### Which of the crystals of space group Pnma has the wanted longitudinal speed of sound

The search covers 12 crystals of space group Pnma and seeks a longitudinal speed of sound of 5.841 km/s, within 0.070 km/s. Each step is one MACE-MPA-0 calculation in MACE.

From earlier calculations, the candidates have the following mean nearest-neighbour distances:

```
candidate  mean nearest-neighbour distance (Å)
Co2PdB                                  2.0877
ZrGeO3                                  2.0820
CaSO3                                   1.7196
TlSbS3                                  2.6325
Ga2SiO5                                 1.7219
HfTaSi                                  2.6454
Sc2O3                                   2.1149
Y2ZrO5                                  2.1456
SrCaO2                                  2.3757
MnCo2B                                  2.0782
Ca3GeS                                  2.8099
ZrTaSi                                  2.6657
```

Earlier results for crystals of space group Pnma show that those with a larger mean nearest-neighbour distance mostly have a lower longitudinal speed of sound. This guides the choice. TlSbS3 is calculated first and gives 2.323 km/s. The value falls short of the target, so the choice moves to a smaller mean nearest-neighbour distance. CaSO3 (1.7196 Å) gives 5.930 km/s. Drawing a straight line through the last two results gives a mean nearest-neighbour distance of about 1.7421 Å. The closest remaining crystal is Ga2SiO5, at 1.7219 Å, with 6.853 km/s. Ga2SiO5 does not follow the guide, as its result moved away from the target. So more than mean nearest-neighbour distance matters, and the search continues. Since the value is too high, the next candidate has a larger mean nearest-neighbour distance: MnCo2B, with 2.0782 Å. Result: 6.263 km/s. A straight line through the last two results puts the target at a mean nearest-neighbour distance of about 2.3330 Å. Of those left, SrCaO2 (2.3757 Å) is nearest and gives 5.805 km/s. With this result the target 5.841 km/s is met, and this crystal is the answer.